Which of 16 crystals of space group Pmm2 that contain phosphorus has a minimum optical phonon frequency of 105 cm⁻¹, within 3 cm⁻¹? The minimum optical phonon frequency is calculated for one candidate at a time with PET-MAD-S 1.6 in UPET. The table below lists the bulk modulus for each candidate, taken from earlier calculations.

```
candidate	bulk modulus (GPa)
AlInBiP	54
InBAsP	90
Ga2In2Bi3P	42
Al2In2Bi3P	45
TaVP2	173
Al2Ga4AsP5	76
GaTlAsP	61
AlGa3Bi3P	49
Al4AsP3	76
AlGaBiP	57
AlGa3Sb3P	56
InSbAsP	35
ZnGeSbP	61
Cd3SbP	46
Mg4PTe2Br	30
KYPt2P2	90
```

Within crystals of space group Pmm2 that contain phosphorus, earlier work shows that a higher minimum optical phonon frequency is mostly found together with a higher bulk modulus, and candidates are chosen accordingly.

The search begins with GaTlAsP, which gives 52 cm⁻¹. The result falls short of the target. The next candidate is therefore InBAsP, whose bulk modulus is higher at 90 GPa, and it yields 107 cm⁻¹. This crystal meets the target within the tolerance and is the one sought, found after two runs.